Which of the crystals of three elements has the wanted band gap on the k-point mesh

I looked for a crystal among 9 crystals of three elements whose band gap on the k-point mesh is 1.6 eV, allowing 0.1 eV either way, using PBE+U in VASP on one candidate at a time. Gaps under 0.1 eV are given as zero.

I already have the mean atomic mass for all candidates, as follows.

```
candidate,mean atomic mass (u)
PrGdIn (Pnma),137.7
EuAl2S4 (Cccm),47.7
PrNiO3 (Pnma),49.5
V4In2O9 (C2/m),38.5
NdEu2Cd11 (Immm),120.3
Gd2Pt2Ge (Fdd2),155.5
DyVO3 (Pnma),52.3
Rb2V5O13 (I4mm),31.7
CsMn2O3 (R-3m),48.5
```

I rely on a trend seen in earlier results for crystals of three elements: those with a higher mean atomic mass mostly have a smaller band gap on the k-point mesh.

1. The first run, on NdEu2Cd11, gives 0.0 eV.
2. The value falls short, so the next candidate is CsMn2O3, with the lower mean atomic mass of 48.5 u. I get 0.2 eV.
3. To bring the value up I go to a lower mean atomic mass: Rb2V5O13 at 31.7 u gives 1.6 eV.

I stopped here, since this crystal fits the target of 1.6 eV.